Which biaxial strain in the (0001) plane brings the density of WMo3Se2S6 (P3m1) to 6.19 g/cm³, within 0.02 g/cm³, can be answered with PBE+D3(BJ) calculations in VASP 6.6.1, and that is what was done here. Runs are only possible at 0, +1.5, +3 and +4.5 %, so the answer has to come from one of those settings.

Starting at 0 %, the calculation yields 6.36 g/cm³.

Because stretching a crystal usually lowers its density, a result that is too high points toward +3 %. Running that setting gives 6.05 g/cm³.

From a straight line through the last two runs, the target should be met at around +1.6 %. The closest setting is +1.5 %, and it gives 6.20 g/cm³.

This is close enough to the target of 6.19 g/cm³, and the search ends after three runs.